Calculations with PBEsol in VASP are used to determine the strain along [11-20] under uniaxial stress at which the volume per atom of FeNi (R-3m) equals 10.81 Å³, within 0.01 Å³. Calculations are available only at the following settings: -2, -1, 0, +1 and +2 %.

The first run, at 0 %, gives 10.74 Å³. It is known that stretching a crystal usually gives it more volume. As the value was too low, the search moved to +1 %, and the result was 10.78 Å³. From a straight line through the two latest runs, the target lies at about +1.8 %. The nearest setting available is +2 %. It gives 10.81 Å³. This lies within the tolerance of the target value, and the search ends here.

The runs described above are given in the table below in chronological order.

| strain (%) | volume per atom (Å³) |
|---|---|
| 0 | 10.74 |
| 1 | 10.78 |
| 2 | 10.81 |